The goal was to identify which of 12 crystals of space group Cm that contain tellurium has a density of 5.094 g/cm³ to within 0.060 g/cm³. For this purpose, the density was calculated with PET-OMat-S in UPET, one candidate after another.

The mean atomic mass of each candidate is already known and is listed in the following table.

| candidate | mean atomic mass (u) |
|---|---|
| Ge2BiSb3Te8 | 124 |
| Cd2Hg3Te4Se | 142 |
| Hg4TeSeS2 | 134 |
| Cd5HgTe5S | 119 |
| Mg2ZnHgTe4 | 103 |
| Cd2TeS | 96 |
| Ag2HgSiTeSe3 | 101 |
| Zn3Hg2Te3Se2 | 114 |
| In4Te2SeS | 103 |
| MgZn2CdTe4 | 97 |
| Zn3CdHgTe5 | 115 |
| Al2GaAu3Te6 | 123 |

Earlier results for crystals of space group Cm that contain tellurium show that those with a higher mean atomic mass mostly also have a higher density, and this trend guided the choice among the candidates. We began with MgZn2CdTe4, for which the calculation yields 4.986 g/cm³. As the value lies below the target, the search continued with Mg2ZnHgTe4, which has a higher mean atomic mass of 103 u and gives 5.063 g/cm³. The crystal thus meets the target of 5.094 g/cm³ within the tolerance and is the one the search was aimed at.